A target transverse speed of sound among crystals of space group P-6

We have 10 crystals of space group P-6 and want the one whose transverse speed of sound is 4.7 km/s, give or take 0.1 km/s. Using PET-OMat-S in UPET 0.3.1, we compute the transverse speed of sound candidate by candidate.

For each candidate we already know the mean atomic mass, shown in the table below.

```
candidate    mean atomic mass (u)
Ta2Nb2CrWN6                  72.3
Ti3Co3SiGe2                  54.9
Hf3Co3SiGe2                  98.4
Ta3NbV2N6                    68.5
V3Al3N8                      24.7
Zr3Co3SiGe2                  69.3
Pd6SiGe2                     90.2
Ta2VN3                       75.8
Ba3Sr3Zn2N6                  63.5
HfTi5O6                      42.8
```

We can use a trend from earlier results. For crystals of space group P-6, the transverse speed of sound is mostly lower where the mean atomic mass is higher.

1. Starting with Ta2Nb2CrWN6, we get 3.4 km/s.
2. Too low, so we move to a lower mean atomic mass and try HfTi5O6 (42.8 u), which gives 4.7 km/s.

That is within the tolerance, so the search is over.